### Finding the share of In replaced by Ga that gives In4SbP3 (P-43m) a chosen lattice parameter a

At what share of In replaced by Ga does the lattice parameter a of In4SbP3 (P-43m) reach 5.773 Å, within 0.020 Å? We answer this with calculations using WC in GPAW. Only the following settings are available for runs: 0, 25, 50, 75 and 100 %.

The run at 100 % comes first and gives 5.639 Å.

An initial calculation at the limit of the range gave a value below the target. Only settings in one direction are therefore left, and 50 % follows with 5.833 Å.

Drawing a straight line through the last two results, we expect the target near 65 %. We run at 75 %, the closest setting available, and obtain 5.736 Å.

The available settings 50 % and 75 % are neighbours, and the target of 5.773 Å lies between their results, yet neither result is within the tolerance. The closest of the two is 75 %, with 5.736 Å. A straight line between the two results reaches the target at about 65 %.